The question for this part of the work was at what pressure the volume per atom of Ti3VW2N6 (Amm2) comes to 9.09 Å³, within 0.01 Å³. We answered it with LDA calculations in SIESTA 5.4.2. Only the settings 0, 2, 4 and 6 GPa were available for runs, and no values between them have been computed.

At 0 GPa, the first calculation returned 9.19 Å³. The value obtained so far was too high, and since pressure lowers the volume per atom, the search moved to 4 GPa, which gave 9.09 Å³. This lies within the tolerance, so the search ended here after two runs.